The question is which of 11 crystals that contain aluminium has a mean nearest-neighbour distance of 2.8724 Å, within 0.0300 Å. The mean nearest-neighbour distance is calculated for one candidate at a time with r2SCAN in the unnamed code. Already available for all candidates is the mean atomic mass, as listed below.

| candidate | structure | mean atomic mass (u) |
|---|---|---|
| Sc3AlIn2N6 | P31m | 39.6 |
| Al5In2AsP6 | Cm | 44.7 |
| Al3NiCuIr | P4mm | 65.9 |
| TiAlNiCu | F-43m | 49.3 |
| AlGa5As2P4 | P3m1 | 54.1 |
| Al2Ru | CdI2 type | 51.7 |
| YAlCO | P6_3mc | 36.0 |
| NbCrAlC | P6_3mc | 46.0 |
| LuAl2 | cubic Laves | 76.3 |
| AlIn2Sb2As | P3m1 | 95.8 |
| AlInSn4As2 | P-6m2 | 95.8 |

Earlier results for crystals that contain aluminium show that those with a higher mean atomic mass mostly have a larger mean nearest-neighbour distance. This was used to guide the choice of candidates. The first candidate is Al3NiCuIr, for which 2.5285 Å is obtained. With the result below the target, AlInSn4As2 is calculated next, as its mean atomic mass of 95.8 u is higher. This yields 2.8505 Å. The target of 2.8724 Å is met within the tolerance, so this crystal is the one that was looked for.